We search 16 films with (11-20) faces for one with an electron affinity of 1.96 eV, within 0.09 eV. Each candidate is calculated separately with PBE+D3(BJ) in GPAW 26.7.0. Before the calculations, the structures were relaxed with PBEsol.

We already have the band gap of every candidate from earlier calculations. The table shows them.

```
candidate          crystal structure             film  band gap (eV)
SnC(11-20)                  wurtzite  8.9 Å, H-capped           2.34
AlIn2SbAs2(11-20)               P3m1            8.7 Å           0.99
Al2PN(11-20)                     R3m            8.6 Å           0.69
MgZnTe2(11-20)                  P3m1            8.8 Å           2.30
MgZnHgTe3(11-20)                P3m1            9.0 Å           1.53
NaSbTe2(11-20)                  R-3m           10.9 Å           0.55
LiSbTe2(11-20)                  R-3m            4.3 Å           1.22
Ca2BrCl3(11-20)                P-6m2            7.1 Å           4.14
GeSn(11-20)                 wurtzite  8.6 Å, H-capped           1.15
AlInSbAs(11-20)                  R3m            8.6 Å           0.90
GaInAsN(11-20)                  P3m1            5.6 Å           0.51
Cd2AsCl(11-20)                   R3m            6.6 Å           1.32
Ga3SbAsP(11-20)                 P3m1            4.1 Å           1.57
CdSnBiSb(11-20)                  R3m            4.7 Å           0.62
GaAlAs2(11-20)                   R3m           18.0 Å           0.89
K2BrCl(11-20)                   R-3m            4.5 Å           4.27
```

For films with (11-20) faces, those with a larger band gap mostly have a smaller electron affinity. We use this to choose the next candidate.

For CdSnBiSb(11-20), the first candidate, the electron affinity is 3.90 eV.

The value is above the target. We move to a larger band gap and try Ca2BrCl3(11-20) (4.14 eV), which gives 2.00 eV.

This crystal fits, and the search is done after two runs.